### Which of the films with (11-20) faces has the surface energy we want

We look for a crystal with a surface energy of 1.5 J/m², within 0.1 J/m², among 11 films with (11-20) faces, calculating one candidate after another with PBE in the unnamed code. Here are the candidates alongside their mean nearest-neighbour distance, as found in earlier calculations.

| candidate | crystal structure | film | mean nearest-neighbour distance (Å) |
|---|---|---|---|
| InN(11-20) | wurtzite | 10.7 Å | 2.1405 |
| InCuO2(11-20) | R3m | 3.5 Å | 1.9547 |
| CdSnTe3(11-20) | R3m | 8.9 Å | 2.8667 |
| ZrNbN2(11-20) | P-6m2 | 6.1 Å | 2.1006 |
| Cd2TeSe(11-20) | P3m1 | 9.1 Å | 2.6806 |
| Mg2Cd2TeSe3(11-20) | P3m1 | 6.6 Å | 2.6038 |
| Si3SnC2(11-20) | P3m1 | 3.5 Å | 1.9173 |
| Ba3SbN(11-20) | P6_3/mmc | 11.4 Å | 2.8489 |
| Al2InN3(11-20) | P3m1 | 6.5 Å | 1.8833 |
| AlGaBAs3(11-20) | P3m1 | 7.7 Å | 2.2596 |
| K4ZnSeC(11-20) | R3m | 5.5 Å | 2.5773 |

Among films with (11-20) faces, a larger mean nearest-neighbour distance has usually gone together with a lower surface energy. That pattern steers the search. We start with K4ZnSeC(11-20), which gives 0.2 J/m². Since the value is below the target, a crystal with a smaller mean nearest-neighbour distance comes next. Al2InN3(11-20), whose mean nearest-neighbour distance is 1.8833 Å, yields 1.5 J/m². That settles it: this is the crystal that meets the target of 1.5 J/m².